At which biaxial strain in the (001) plane does the net spin moment per atom of TiHClO (Pmm2) reach 0.263 μB, within 0.004 μB? Calculations with PBE in GPAW answer this. Geometries come from a prior relaxation with PBEsol. No settings other than -1.6, -0.8, 0, +0.8 and +1.6 % are available for runs.

At 0 % the result is 0.274 μB. This is too high, and one run does not show which way to go. A second run at +1.6 % gives 0.322 μB. Wrong direction. The next run, at -1.6 % on the other side, gives 0.237 μB. The last two runs, joined by a straight line, put the target at about -0.62 %. The run at -0.8 %, nearest available, gives 0.254 μB. No available setting gives 0.263 μB within the tolerance. It falls between the results for -0.8 % and 0 %, and the closer of these is -0.8 %, with 0.254 μB. Linear interpolation suggests about -0.44 %.

For reference, the complete sequence of runs is tabulated below.

| strain (%) | net moment per atom (μB) |
|---|---|
| 0 | 0.274 |
| 1.6 | 0.322 |
| -1.6 | 0.237 |
| -0.8 | 0.254 |